Which of 12 crystals of space group Pbcn has a band gap of 5.6 eV, within 0.2 eV? We calculate the band gap one candidate at a time with PBEsol in the unnamed plane-wave code. Below, each candidate is given with its volume per atom from prior calculations.

```json
[
  {"candidate": "Al2O3", "volume per atom (Å³)": 8.37},
  {"candidate": "Ga2O3", "volume per atom (Å³)": 9.44},
  {"candidate": "SnS2", "volume per atom (Å³)": 22.13},
  {"candidate": "SiO2", "volume per atom (Å³)": 7.71},
  {"candidate": "In2O3", "volume per atom (Å³)": 12.34},
  {"candidate": "RbCuBr3", "volume per atom (Å³)": 28.54},
  {"candidate": "Y2O3", "volume per atom (Å³)": 13.83},
  {"candidate": "WO3", "volume per atom (Å³)": 13.68},
  {"candidate": "PbO2", "volume per atom (Å³)": 13.72},
  {"candidate": "TiO2", "volume per atom (Å³)": 10.14},
  {"candidate": "Sc2O3", "volume per atom (Å³)": 11.13},
  {"candidate": "ZrO2", "volume per atom (Å³)": 12.24}
]
```

Guided by earlier results for crystals of space group Pbcn, in which the band gap is mostly smaller where the volume per atom is larger, the search proceeds accordingly.

1. First, PbO2 is calculated, yielding 0.0 eV.
2. The value is too low. Next comes SiO2, with a smaller volume per atom of 7.71 Å³, giving 5.6 eV.

After two runs, this crystal is identified as the one sought.